## Setting the transverse strain of WMoTe4 (P-6m2) through the strain along [1-100] under uniaxial stress

The strain along [1-100] under uniaxial stress is sought at which the transverse strain of WMoTe4 (P-6m2) reaches 0.39 %, within 0.04 %. This is answered by calculations with rVV10 in the unnamed code. Calculations can be carried out at -1.6, -0.8, +0.8 and +1.6 %, and at no other settings.

The starting point is +0.8 %. There, -0.16 % is found.

-1.6 % is chosen next. The reason is that the current value is too low and a crystal that is stretched in one direction usually shrinks across it. The run at -1.6 % gives 0.37 %. The result is close enough to 0.39 %, and the search is complete.